Let me now determine at which pressure the c-axis Drude plasma energy of TiH2 (I4/mmm) equals 3.474 eV to within 0.008 eV. I calculate it with r2SCAN, running the unnamed code. Keep in mind that the only settings I am able to compute are 0, 2.5, 5 and 7.5 GPa.

At 0 GPa I obtain 3.373 eV.

Since the first run sat at the edge of the range and fell short, I can only move in one direction. I take 5 GPa and obtain 3.477 eV.

This is near enough to 3.474 eV, and the search is finished.

An interpolation between the runs puts the exact value of 3.474 eV at about 4.86 GPa.